Which of the crystals of space group C2 that contain selenium has the wanted shear modulus?

Here the question was which of 14 crystals of space group C2 that contain selenium reaches a shear modulus of 12.5 GPa, to within 0.8 GPa. The candidates were done one after another with PET-OMat-S in UPET. From earlier calculations, the mean nearest-neighbour distance of each candidate is already known:

```
candidate       mean nearest-neighbour distance (Å)
Ga4FeAgSe8                                    2.433
InCuSeS                                       2.418
Cd2Cu3AgSn2Se8                                2.503
CdAg2SiSe2S2                                  2.353
In2Cu2Se3S                                    2.416
Al3InAg4Se8                                   2.497
Mg2Cd2Te3Se                                   2.716
Ga4Ag2As2Se3S                                 2.465
Ag2HgSnSe2S2                                  2.547
Ti2GaSeS2                                     2.503
Zn4Hg2Te4SeS                                  2.594
Al2Cu2SeS3                                    2.305
Cd2HgTeSeS                                    2.673
Mg3HgGe2Se8                                   2.474
```

A helpful pattern from earlier work on crystals of space group C2 that contain selenium is that those with a larger mean nearest-neighbour distance mostly have a lower shear modulus. We can use that to decide which candidate to try.

For the first run I took Ti2GaSeS2, and the result is 33.7 GPa. This is more than the target, which points toward a larger mean nearest-neighbour distance. Mg2Cd2Te3Se, with 2.716 Å, gives 13.0 GPa. That is close enough to 12.5 GPa, so the search stops with this crystal.